Target: a density of 8.4 g/cm³, within 0.2 g/cm³. Candidates: 11 crystals that contain calcium. Each is calculated with PET-OMAD-S in UPET 0.3.1, one at a time.

For each candidate, the mean atomic mass is known in advance. The values are:

```
candidate       structure  mean atomic mass (u)
Ba3CaNb2O9          P-3m1                    52
CaTi2SnS6          P4/mmm                    45
CaInSb                R3m                    92
SrCa3          Cu3Au type                    52
Sr3CaZn2W2O12          P1                    50
Ca2In2SbAs             Pm                    84
SrCa7               P-6m2                    46
Ca2HgH6            I4/mmm                    32
Ca3CdO4              Cmmm                    37
Ca2Sn3Pb3           P-4m2                   132
CaSnBi2            P4/mmm                   144
```

For crystals that contain calcium, a higher mean atomic mass mostly goes with a higher density. The choice of candidate follows this.

First candidate: Ca2In2SbAs. Result: 4.9 g/cm³.

To bring the value up, a crystal with a higher mean atomic mass is chosen. This is CaSnBi2 (144 u), which gives 8.4 g/cm³.

This is the crystal sought. The search ends after two runs.